This search looks for the biaxial strain in its plane at which the film height of CrPSe4 (single layer) equals 3.681 Å within 0.010 Å. Each run is a PET-OMat-S calculation in UPET 0.3.1. Runs are possible at 0, +1.5, +3 and +6 %, and at no settings outside this list.

The run at 0 % comes first and gives 3.926 Å. Because the first run, at the end of the range, gave a value that was too high, I could only move in one direction. I chose +1.5 % and obtained 3.861 Å.

A linear estimate from the last two runs puts the target near +5.7 %, so I run at +6 %, the closest setting available. It gives 3.682 Å. With that, the target is met and no further runs are needed.

I collect all of the runs in the following table, in the order in which they were made.

```
strain (%)  height (Å)
0                3.926
1.5              3.861
6                3.682
```